## Finding the pressure that gives HfTiSe4 (P-4m2) a desired lattice parameter c

This section seeks the pressure at which HfTiSe4 (P-4m2) attains a lattice parameter c of 6.488 Å, to within 0.009 Å, using PBE as implemented in VASP. Calculations are available only at 0, 2, 4 and 6 GPa, so the answer can be given only in terms of these settings.

The search begins at 0 GPa, where the calculation yields 6.620 Å.

The present value is too high. Given that pressure usually shortens the lattice parameters, the appropriate step is towards 4 GPa, and the run at that setting returned 6.494 Å. The result is thus within the tolerance, which concludes the search after two runs.